# Finding a crystal with a given static permittivity among crystals of space group Pnc2

Exercise: which of 8 crystals of space group Pnc2 has a static permittivity of 34.52, within 0.80? The static permittivity is calculated with PBE in VASP 6.6.1, one candidate at a time. Earlier calculations give the band gap of each candidate. They are listed below.

```
candidate	band gap (eV)
HfGeO4	3.035
ZrTiO4	3.111
TiSiO4	2.200
SiGeO4	2.931
TiGeO4	2.378
TiSnO4	2.829
SnSiO4	2.077
HfTiO4	3.102
```

Among crystals of space group Pnc2, a larger band gap mostly goes with a higher static permittivity. This is known from earlier results, and it guides our choice.

The search begins with TiSnO4, which gives 22.76. The value falls short of the target. Next is ZrTiO4, with a larger band gap, namely 3.111 eV. The calculation gives 40.93. By a linear estimate, the target needs a band gap of about 3.012 eV. The nearest crystal left is HfGeO4, with 3.035 eV. Its value is 23.15. A linear estimate from the last two results gives a band gap of about 3.084 eV. Among the crystals left, HfTiO4 is nearest, at 3.102 eV. There we get 34.07. With 34.07, HfTiO4 meets the target. The search is over after four runs.